Using PET-OMAD-S in UPET 0.3.1, we search for the pressure at which the density of SiGe (zinc blende) equals 4.016 g/cm³ within 0.010 g/cm³. Only the settings 0, 1.5, 3, 4.5 and 6 GPa are available for runs.

Starting at 4.5 GPa gives 4.155 g/cm³. It is known that pressure raises the density. With the value too high, the next setting is 3 GPa, and it gives 4.088 g/cm³. A straight line through the last two results meets the target at about 1.4 GPa, so we run at the nearest available setting, 1.5 GPa, and get 4.018 g/cm³. The result meets the target of 4.016 g/cm³ within tolerance, and the search is complete.